**Search over biaxial strain in the (0001) plane for a chosen minimum direct gap of SiO2 (P3_221)**

The minimum direct gap of SiO2 (P3_221) was to be brought to 6.776 eV, within 0.010 eV, by choosing the biaxial strain in the (0001) plane. Each run used SCAN+rVV10 in VASP. Runs were possible only at -2, -1, 0, +1 and +2 %.

A first calculation at 0 % returned 6.822 eV. Too high, but one point did not fix the direction. A second run at +1 % gave 6.774 eV. This was close enough to 6.776 eV to end the search. In total it took two runs.